**Finding a target band gap among crystals of space group R-3**

This part of the data set asks which of 12 crystals of space group R-3 has a band gap of 0.907 eV, within 0.100 eV. The band gap is calculated for one candidate at a time with PBEsol in GPAW. Earlier calculations give the formation energy for every candidate, as shown in the following table.

```
candidate   formation energy (eV/atom)
MnNiF6                         -2.0432
ScCu3S3                        -0.8583
TiZnBr6                        -1.1295
BaNi2As2O8                     -1.4377
Ca3WO6                         -2.8912
Mg6WSO12                       -2.3215
CaMnO3                         -2.2915
HfWH2O6                        -1.9946
AlBiO3                         -2.1080
Na2MoSnO6                      -1.8879
Li2VBiS6                       -0.5063
LiBi6Se8                       -0.3166
```

Among crystals of space group R-3, earlier results suggest that the band gap mostly falls as the formation energy rises. The search uses this to choose the next candidate.

The search begins with Mg6WSO12, which gives 2.955 eV. That is above the target. The next candidate therefore has a higher formation energy: TiZnBr6, at -1.1295 eV/atom, which gives 1.048 eV. Drawing a straight line through the last two points gives a formation energy of roughly -1.0414 eV/atom for the target, and the nearest remaining candidate, ScCu3S3 (-0.8583 eV/atom), yields 0.927 eV. This crystal meets the target of 0.907 eV, which ends the search.